## Finding the thickness of a film with (001) faces at which NbIrGe (Pnma) reaches the wanted surface energy

We look for the thickness of a film with (001) faces at which NbIrGe (Pnma) has a surface energy of 1.931 J/m², within 0.020 J/m². All runs use PBE in GPAW. Runs are possible only at 3.7, 7.5, 11.2 and 14.9 Å.

The first run, at 7.5 Å, gives 2.229 J/m². This is too high, and one run does not show which way to go, so a second run follows at 11.2 Å. It gives 2.323 J/m².

That step increased the distance to the target. The next run, at 3.7 Å on the other side, gives 1.935 J/m². The target, 1.931 J/m², is met within tolerance. Search complete.